For BaSrSi4 (I-4m2), the biaxial strain in the (001) plane is sought at which the strain normal to the plane comes to 0.519 % (within 0.050 %). Calculations with PBEsol in GPAW 26.7.0 were used for this. Apart from -1.5, -0.75, +0.75 and +1.5 %, no settings are accessible to the runs.

The initial run was done at -0.75 % and yields 0.270 %. The value so far is too low. Since a crystal that is stretched in a plane usually gets thinner across it, the next run uses -1.5 %, which gives 0.553 %. This falls within the tolerance, so the search is complete after two runs. An interpolation between the calculated points places exactly 0.519 % at roughly -1.410 %.